**Screening crystals with the rock-salt structure for a target Young's modulus**

Candidates: 14 crystals with the rock-salt structure. Target Young's modulus 114 GPa ± 3 GPa. One calculation per candidate, SevenNet-l3i5, SevenNet.

Earlier calculations give the following mean nearest-neighbour distance for the candidates.

| candidate | mean nearest-neighbour distance (Å) |
|---|---|
| CuO | 2.118 |
| PbSe | 3.110 |
| InSe | 2.968 |
| YSb | 3.107 |
| CdO | 2.393 |
| VN | 2.063 |
| ZnSe | 2.688 |
| InAs | 2.879 |
| InN | 2.355 |
| MnS | 2.560 |
| LaN | 2.654 |
| LuS | 2.691 |
| NbP | 2.540 |
| ZrAs | 2.741 |

The choice of candidates relies on earlier results for crystals with the rock-salt structure, in which a larger mean nearest-neighbour distance has mostly come with a lower Young's modulus.

InN first. Result 214 GPa. Above target, so larger mean nearest-neighbour distance next: PbSe, mean nearest-neighbour distance 3.110 Å, gives 56 GPa. Linear estimate: mean nearest-neighbour distance about 2.833 Å. Closest remaining candidate InAs (2.879 Å): 57 GPa. Below target, so smaller mean nearest-neighbour distance next: CdO, mean nearest-neighbour distance 2.393 Å, gives 113 GPa. Accepted as the crystal looked for. Total: four runs.